Consider 11 crystals of three elements. Using rSCAN in VASP, we calculate the volume per atom candidate by candidate until one reaches 13.85 Å³ within 0.60 Å³.

For each candidate we already know the mean atomic mass, as shown in the following table.

```
candidate  structure  mean atomic mass (u)
KClO3         P2_1/m                 24.51
WMoN2       P6_3/mmc                 76.95
LaLuN2        P4/mmm                 85.47
Al2NiAg      Heusler                 55.13
LaIrGe3         I4mm                109.80
LiInTe2        I-42d                 94.24
ZnBeSe2         P3m1                 58.08
HfSnSe4         Cmmm                102.18
Si3GeC2           Cm                 30.15
GaB3P4         P-43m                 28.26
MgAl2C2        P-3m1                 20.46
```

Earlier results give a useful hint here. For crystals of three elements, a higher mean atomic mass mostly goes together with a larger volume per atom, so we can use the mean atomic mass of each candidate to guide the choice.

Beginning with HfSnSe4, we find 26.60 Å³.

The value lies above the target, so the next candidate should have a lower mean atomic mass. We take Si3GeC2, with 30.15 u, and obtain 13.15 Å³.

That falls short, so we pick a candidate with a higher mean atomic mass, namely Al2NiAg (55.13 u), which yields 13.81 Å³.

This crystal is therefore the one we were looking for.